Which of 13 crystals of space group P1 has a band gap of 2.1 eV, within 0.2 eV? To answer this, the band gap is computed with r2SCAN, using VASP, for one candidate at a time. From earlier calculations, the mean nearest-neighbour distance is known for every candidate. The values are shown below.

\begin{tabular}{lr}
\hline
candidate & mean nearest-neighbour distance (Å) \\
\hline
Al5Ga3Sb7As & 2.61 \\
Co2NiPdSi4 & 2.34 \\
Nb2SbAsO8 & 1.90 \\
Be2SiGeAs3P & 2.24 \\
SnO2 & 1.94 \\
Zr2HfTiO8 & 1.99 \\
TiTaNbCN2 & 2.09 \\
Zn2Sn2SbAsP2 & 2.46 \\
AlGaIn2S6 & 2.28 \\
La9Pd5Pt & 3.00 \\
SiO2 & 1.61 \\
PtPb3P2 & 2.54 \\
GeO2 & 1.74 \\
\hline
\end{tabular}

Earlier results for crystals of space group P1 indicate that the mean nearest-neighbour distance and the band gap mostly move in opposite directions. Candidates with a larger mean nearest-neighbour distance are therefore expected to have a smaller band gap.

The first calculation is made for La9Pd5Pt and yields 0.0 eV. This is too low, so the next candidate should have a smaller mean nearest-neighbour distance: Al5Ga3Sb7As, with 2.61 Å. It gives 0.7 eV. A straight line through the last two results places the target at a mean nearest-neighbour distance of about 1.83 Å. Of the remaining candidates, Nb2SbAsO8 comes nearest, with 1.90 Å, and it gives 2.0 eV. That result is within the tolerance, so this is the crystal that was sought.